**The strain along [11-20] under uniaxial stress required for a chosen density in Os (hcp)**

For Os (hcp), which strain along [11-20] under uniaxial stress brings the density to 22.956 g/cm³, within 0.020 g/cm³? Each trial is a PBEsol calculation in VASP 6.6.1. The available settings are -2, -1, 0, +1 and +2 %. There are no runs at any other setting.

The first run is at 0 % and gives 22.712 g/cm³. We know that stretching a crystal usually lowers its density. With the current value too low, that points to -1 %, and the run there gives 22.833 g/cm³. On a straight line through the last two results, the target sits at about -2.0 %. At -2 %, the nearest setting, we get 22.957 g/cm³. This lies within the tolerance of the target, and the search is done.

Here are all the runs from above, in the order they were done.

```
strain (%)  density (g/cm³)
0                    22.712
-1                   22.833
-2                   22.957
```